## Tuning Zn3Al2Ge3N8 (Cmm2) to a set density through the pressure

Target: a density of 5.55 g/cm³ for Zn3Al2Ge3N8 (Cmm2), within 0.01 g/cm³. The pressure is varied. Runs use PBEsol in VASP. Runs are available only at 0, 2.5, 5 and 7.5 GPa.

First run: 0 GPa, giving 5.33 g/cm³. Current value: too low. It is known that pressure raises the density. That points to 5 GPa, which gives 5.48 g/cm³. A straight line through the two latest runs meets the target at about 7.3 GPa. At 7.5 GPa, the nearest setting, the run gives 5.55 g/cm³. That is close enough to 5.55 g/cm³. Search done after three runs.

All runs are listed below in the order in which they were made.

| pressure (GPa) | density (g/cm³) |
|---|---|
| 0 | 5.33 |
| 5 | 5.48 |
| 7.5 | 5.55 |